# Finding a crystal with a chosen shear modulus among crystals of four elements

The shear modulus should be 15 GPa, within 3 GPa. Candidates: 11 crystals of four elements, calculated in turn with PET-MAD-S 1.6 in UPET 0.3.1. The candidates and their volumes per atom, as found in earlier calculations, are as follows.

| candidate | volume per atom (Å³) |
|---|---|
| Zn3Cd2SeS4 (R3m) | 22.45 |
| TiRuWC (P-6m2) | 12.64 |
| Lu6ZnPbC2 (P4/mmm) | 20.91 |
| MgCdGe2O6 (R3) | 10.47 |
| NbMoCN (Pmm2) | 10.77 |
| AlGa4InAs6 (P3m1) | 23.78 |
| Mg2SiSnN4 (I-4) | 12.21 |
| TaSi2Ge2C (P3m1) | 18.27 |
| Zn4CdSeS4 (R3m) | 21.30 |
| KNa3Al2In2 (P-4m2) | 24.31 |
| CaHfZnIr (F-43m) | 18.80 |

For crystals of four elements, earlier results link volume per atom and shear modulus: where the volume per atom is larger, the shear modulus is mostly lower. This sets the order of the search.

The first candidate is Lu6ZnPbC2. Its shear modulus comes out as 66 GPa.

Too high, so a crystal with a larger volume per atom is next: KNa3Al2In2 (volume per atom 24.31 Å³). It gives 15 GPa.

That is within the tolerance around the target of 15 GPa, so this crystal is the answer. The search took two runs.